# Setting the effective hole mass of CaC2 (I4/mmm) by biaxial strain in the (001) plane

We need the biaxial strain in the (001) plane that brings the effective hole mass of CaC2 (I4/mmm) to 2.03 mₑ, within 0.02 mₑ. Runs are made with PBEsol in VASP 6.6.1. Runs are possible at 0, +1.5, +3 and +4.5 % only.

We begin at 0 % and get 2.46 mₑ. Too high on the first run, which used an end setting. The remaining settings all lie on one side. Next: +1.5 %. Result: 2.28 mₑ. A straight line through the last two runs reaches the target at about +3.6 %. The nearest available setting is +3 %. It gives 2.14 mₑ. A linear estimate puts the target near +4.2 %. The run at +4.5 %, the nearest available, gives 2.04 mₑ. The result is close enough to 2.03 mₑ. The search ends here, after four runs.